Setting the shortest interatomic distance of Os (hcp) through the choice of shear strain ε_xz

Which shear strain ε_xz gives Os (hcp) a shortest interatomic distance of 2.629 Å, within 0.001 Å? Runs with PBEsol in the unnamed code settle it. Only 0, +0.29, +0.57, +0.86, +1.14, +1.43, +1.71 and +2 % are available as settings for the runs.

A first calculation at 0 % yields 2.669 Å. The first run used an end setting of the range and its result was too high, so only settings on one side remain. The next is +0.29 %, which gives 2.663 Å. A straight line through the last two runs reaches the target near +1.93 %. The nearest available setting is +2 %, which gives 2.627 Å.

The next run, at +1.14 %, lies inside the bracket formed by +0.29 % and +2 %, which contains the target. It gives 2.645 Å. With the target bracketed by +1.14 % and +2 %, the next setting is +1.71 %, which gives 2.633 Å. The search ends without a match. +1.71 % and +2 % are adjacent settings whose results bracket 2.629 Å, but neither is within the tolerance. Closest: +2 %, giving 2.627 Å. A straight line between the two reaches the target near +1.90 %.